The volume per atom of NbN (NiAs type) as a function of biaxial strain in the (0001) plane: locating the target

We want the biaxial strain in the (0001) plane at which the volume per atom of NbN (NiAs type) comes to 10.63 Å³, give or take 0.02 Å³, and we are finding it with PBEsol in CP2K. Only 0, +1, +2 and +3 % are open to us as settings for the runs.

The first run, at 0 %, gives 10.48 Å³. So far the result is too low. Since stretching a crystal usually gives it more volume, we moved to +2 % next, and that gave 10.79 Å³. Drawing a straight line through the last two results puts the target near +1.0 %. We ran the closest available setting, +1 %, and got 10.63 Å³. This is close enough to the target of 10.63 Å³, and we stop after three runs.